Which share of Se replaced by S brings the lattice parameter a of RbBSe3 (P2_1/c) to 7.037 Å, within 0.004 Å? The answer is sought with PBEsol in GPAW 26.7.0. Calculations are available only at the following settings: 0, 25, 58.3, 83.3 and 100 %.

At 0 %, the result is 7.217 Å. Starting at an extreme setting gave a value above the target. The remaining candidates therefore all lie on one side, and 25 % is tried next. The result is 7.147 Å. The last two runs, joined by a straight line, point to about 64 %. The run at 58.3 %, the nearest setting, gives 7.035 Å. Here the result meets the tolerance, and the search ends.